Finding the biaxial strain in the (001) plane at which Al3Ga3In2N8 (Pm) reaches a given minimum direct gap

At which biaxial strain in the (001) plane does the minimum direct gap of Al3Ga3In2N8 (Pm) come to 1.81 eV, within 0.01 eV? This is found out here by a series of calculations with mBJ, carried out in VASP. For the relaxation of the crystal structures, which was done before these calculations, r2SCAN had been used. The choice of settings is limited, since a run can be set up only at -3, -2, -1 and 0 %.

The first run is made at 0 %, and a value of 2.04 eV is obtained. The first run was made at an end of the range, and the value obtained was too high. Only the settings on one side therefore remain, so -1 % is tried next. It gives 1.98 eV. A linear estimate from the last two runs puts the target at about -3.8 %. Since the nearest setting that can be used is -3 %, the next run is made there. It gives 1.81 eV. The difference from the target, 1.81 eV, is now within the tolerance, so the search can be ended.